# Finding the share of P replaced by Sb that gives GaP (wurtzite) a chosen band gap

The question is which share of P replaced by Sb brings the band gap of GaP (wurtzite) to 0.99 eV, within 0.20 eV. Runs with PBEsol in VASP 6.6.1 are used to find it. Each calculation must use one of the settings 0, 25, 50 and 87.5 %. Settings outside this list are not available.

Starting at 87.5 %, the calculation returns 0.00 eV. The first run was made at an extreme setting. Its result was too low. This left only the settings on one side as candidates. The next choice was 25 %, which gave 0.49 eV. A larger step in the same direction is needed. The run at 0 % gives 1.30 eV. The search ends without a setting that meets the target. The results for the neighbouring settings 0 % and 25 % enclose the target of 0.99 eV. Both lie outside the tolerance. The better of the two is 0 %, which gives 1.30 eV. Interpolating linearly between them gives about 10 % for the target.